For Fe2Ni8PdPt (P2/m), the biaxial strain in the (001) plane is sought that brings the density to 10.503 g/cm³, within 0.020 g/cm³, using EAM calculations in LAMMPS. Calculations are available only at 0, +1, +2 and +3 %.

The first run, at 0 %, gives 10.633 g/cm³. So far the result is too high. Because stretching a crystal usually lowers its density, the search moves to +2 %. The result there is 10.370 g/cm³.

A straight line through the last two runs reaches the target at about +1.0 %. The nearest available setting, +1 %, gives 10.504 g/cm³. This matches the target within the tolerance. The search ends here, after three runs.

The complete list of runs, in the sequence they were carried out, is given here.

```
strain (%)	density (g/cm³)
0	10.633
2	10.370
1	10.504
```